**Setting the density of Ba3MgNb2O9 (P-3m1) by strain along [0001] under uniaxial stress**

The aim is to find the strain along [0001] under uniaxial stress at which Ba3MgNb2O9 (P-3m1) has a density of 6.31 g/cm³ to within 0.01 g/cm³, using PBEsol in GPAW. The settings open to us are limited to -3.6, -2.4, -1.2 and 0 %.

We started at 0 %, which gives 6.27 g/cm³.

Because stretching a crystal usually lowers its density, a result that is too low calls for a move towards −1.2 %. That run gives 6.32 g/cm³.

That falls within the tolerance, which ends the search after two runs.